On the biaxial strain in the (001) plane required for a prescribed in-plane stress of VWSi2Ge2 (P4/mmm)

For VWSi2Ge2 (P4/mmm), the biaxial strain in the (001) plane is sought that yields an in-plane stress of -3.970 GPa, with a tolerance of 0.800 GPa. Answers are obtained from r2SCAN calculations carried out with GPAW 26.7.0. Calculations could be carried out only at -2, -1, +1 and +2 %.

At +1 %, the first result is 3.944 GPa. The value obtained so far is too high. Since more stretching needs more tensile stress, the next run used -2 %, which gave -8.821 GPa. A linear estimate from the last two runs gives about -0.9 %. The nearest setting that can be used is -1 %, yielding -4.255 GPa. This value lies within the tolerance, and the search therefore ends after three runs.